We are given 12 crystals of three elements and wish to find one whose band gap lies within 0.40 eV of 4.07 eV. The band gap is computed for a single candidate at a time, with Hartree-Fock in VASP 6.6.1. The crystal structures had been relaxed beforehand with r2SCAN. Each candidate's mean atomic mass is available in advance, and the values are set out below.

| candidate | structure | mean atomic mass (u) |
|---|---|---|
| LiAlO2 | P4_12_12 | 16 |
| Zn2CdS3 | Imm2 | 57 |
| CuAsN2 | I-42d | 42 |
| W3MoO12 | I4mm | 52 |
| ZnSnO3 | R3c | 46 |
| MgZn3O4 | R-3m | 36 |
| In5AsP4 | Imm2 | 77 |
| NaAlO2 | P4_12_12 | 20 |
| Ge3Te2Se | P-3m1 | 92 |
| Sn3Te2Se | P-3m1 | 115 |
| KAlO2 | P4_12_12 | 25 |
| Ga5AsP4 | Imm2 | 55 |

We are guided by earlier results for crystals of three elements: within this group, a higher mean atomic mass mostly goes with a smaller band gap.

Take W3MoO12 first. Its calculated band gap is 9.08 eV. That is too high, so we turn to a crystal with a higher mean atomic mass: Ge3Te2Se, whose mean atomic mass is 92 u. It gives 4.10 eV. That matches the target of 4.07 eV, so this crystal is the one sought.